The task is to find the pressure that gives ZrSi3Ge2C2 (P3m1) a volume per atom of 13.3 Å³, to within 0.1 Å³. The runs use PBEsol in VASP. Calculations are available only at the following settings: 0, 5, 10 and 15 GPa.

A first calculation at 10 GPa yields 13.8 Å³.

The value so far is too high. Since pressure lowers the volume per atom, the next run moves to 15 GPa, which gives 13.4 Å³. This meets the target: at 15 GPa the value is 13.4 Å³, after two runs.